**Searching crystals that contain aluminium for a wanted band gap**

The task is to find, among 10 crystals that contain aluminium, a crystal with a band gap of 2.964 eV give or take 0.100 eV. We work through the candidates one by one, using PBE in Quantum ESPRESSO.

Earlier calculations provide the formation energy of every candidate, as listed here.

| candidate | structure | formation energy (eV/atom) |
|---|---|---|
| Al12Mo | Im-3 | -0.122 |
| Al2GaBN4 | Aem2 | -0.930 |
| Al3Ga3In2As6N2 | C2 | -0.301 |
| AlNi4Si | P-6m2 | -0.478 |
| Al8AsP7 | R3m | -0.614 |
| Al3Cu | Cmmm | -0.055 |
| HfAlN2F | P-6m2 | -1.570 |
| SrAl2S4 | Cccm | -1.480 |
| AlIn3Cd2O8 | R-3m | -1.660 |
| AlGa2In2As5 | R3m | -0.302 |

For crystals that contain aluminium, earlier results point to an opposite trend: a higher formation energy mostly means a smaller band gap. That trend guides our choice.

Starting with Al3Cu, we find a band gap of 0.000 eV.

The value lies below the target, so we turn to SrAl2S4, whose formation energy of -1.480 eV/atom is lower. It comes out at 3.892 eV.

That is too high, so next we take a crystal with a higher formation energy: Al2GaBN4, whose formation energy is -0.930 eV/atom. It gives 3.025 eV.

So this crystal is the one we were searching for, and we can stop here.